## Finding the strain along [0001] under uniaxial stress that gives ZnO (wurtzite) a chosen basal-plane lattice thermal conductivity at 300 K

For ZnO (wurtzite), we want the strain along [0001] under uniaxial stress that gives a basal-plane lattice thermal conductivity at 300 K of 39.4 W/(m K) within 0.2 W/(m K). Calculations with PET-OMAD-S+D3(BJ) in UPET settle this. The set of possible settings is limited to -2, -1, 0, +1 and +2 %.

At +2 %, the first result is 41.1 W/(m K).
Since the first run already used a setting at the edge of the range and gave too high a value, only one direction is left. The run with 0 % gives 39.4 W/(m K).
At 0 %, the result of 39.4 W/(m K) meets the target of 39.4 W/(m K), after two runs.